## Searching among crystals that contain arsenic for a prescribed minimum direct gap

The question is which of 11 crystals that contain arsenic has a minimum direct gap of 0.94 eV, to within 0.05 eV. The minimum direct gap is calculated for one candidate at a time with FLEUR MaX-R8.1 at the PBE level. The crystal structures had previously been relaxed with PBEsol. The following table lists the known mean atomic mass of all candidates.

```
candidate      structure  mean atomic mass (u)
Al3In5AsP7            Cm                    59
AlAs         zinc blende                    51
Ga3AlAs4           P-43m                    67
Mg3As2             P-3m1                    45
GaInAsP             P3m1                    73
AlTlAsP              R3m                    84
Al2GaAsP2           P3m1                    43
Al4SbAs2P            I-4                    51
SrMg2As2           P-3m1                    57
LiZnAs      half-Heusler                    49
Al2SbAs           Pmn2_1                    63
```

Earlier results for crystals that contain arsenic show that those with a higher mean atomic mass mostly have a smaller minimum direct gap, and this guides the choice of candidate. The calculation for LiZnAs, the first candidate, yields 0.75 eV. The value lies below the target, and Mg3As2, whose mean atomic mass of 45 u is lower, is tried next. The result is 0.97 eV. This is the crystal that was looked for, and no further candidates need be examined.